### Solution: a crystal among crystals of two elements with a set minimum direct gap

The task is to find, among 9 crystals of two elements, one whose minimum direct gap is 3.306 eV to within 0.100 eV. Each candidate is calculated separately with PBE in VASP 6.6.1. We already know the mean atomic mass of each candidate. The values are these:

| candidate | structure | mean atomic mass (u) |
|---|---|---|
| SiGe3 | P-6m2 | 61.5 |
| BP | R-3m | 20.9 |
| NaC | I4_1/acd | 17.5 |
| WN2 | Fd-3m | 70.6 |
| RbO | Immm | 50.7 |
| Si7Ge | P-43m | 33.7 |
| Li3P | Fm-3m | 12.9 |
| CaO | rock salt | 28.0 |
| BaH2 | Pnma | 46.4 |

Among crystals of two elements, a higher mean atomic mass mostly goes with a smaller minimum direct gap, according to earlier results. We use this to choose the next candidate.

For the first candidate, WN2, the calculation gives 0.711 eV.

This is too low, so the next candidate should have a lower mean atomic mass: Si7Ge, with 33.7 u. It gives 0.416 eV.

Contrary to expectation, the result for Si7Ge lies further from the target. The mean atomic mass is only a rough guide, and we continue. To bring the value up, we pick a crystal whose mean atomic mass is lower: Li3P, at 12.9 u. The result is 3.313 eV.

Its value matches the target of 3.306 eV within the tolerance, and the search stops after three runs.